The question here is at which share of Cs replaced by Na the longitudinal speed of sound of CsF (rock salt) reaches 3.2 km/s, within 0.1 km/s. I answer it with calculations using PBEsol in VASP. Runs are possible only at the following settings: 0, 25, 50, 75 and 100 %.

The first run, at 75 %, gives 4.2 km/s.

The result lies above the target, and the direction is not yet known. A run at 50 % gives 3.6 km/s.

A linear estimate from the last two points puts the target near 33 %. I run at 25 %, the closest setting, and get 3.2 km/s.

The result is within the tolerance, so no further runs are needed. The search took three runs in total.